## Choice of the biaxial strain in the (10-10) plane for a given minimum direct gap of InAlN2 (P3m1)

The aim is to find the biaxial strain in the (10-10) plane at which InAlN2 (P3m1) has a minimum direct gap of 0.88 eV, to within 0.02 eV. Calculations use LDA in SIESTA 5.4.2. Calculations can be done at -2, -1, 0, +1 and +2 % only.

First run: 0 %, giving 1.17 eV. The result exceeds the target. With one point the direction is unknown, so we try −1 %, which gives 1.20 eV. Wrong direction. The next setting is +1 %, on the other side, which gives 1.02 eV. A straight line through the last two runs reaches the target at about +2.6 %. The nearest available setting is +2 %. It gives 0.88 eV. The target is met within the tolerance, and the search is complete.

The following table gives every run in sequence.

```
strain (%)  minimum direct gap (eV)
0                              1.17
−1                             1.20
1                              1.02
2                              0.88
```